# Search over strain along [001] under uniaxial stress for a set volume per atom in AlGaInSb3 (Cm)

The aim is to find the strain along [001] under uniaxial stress at which the volume per atom of AlGaInSb3 (Cm) reaches 30.722 Å³, to within 0.030 Å³. Calculations with r2SCAN in the unnamed code are used for this. No settings other than -3, -1.5, 0, +1.5 and +3 % are available for calculation.

Starting at +3 % gives 31.372 Å³. Current value: too high. As stretching a crystal usually gives it more volume, the search turns to +1.5 %, which returns 31.195 Å³. A straight line through the last two runs reaches the target at about −2.5 %. The nearest available setting is −3 %, which gives 30.708 Å³. The result is close enough to the target, and no further runs are needed.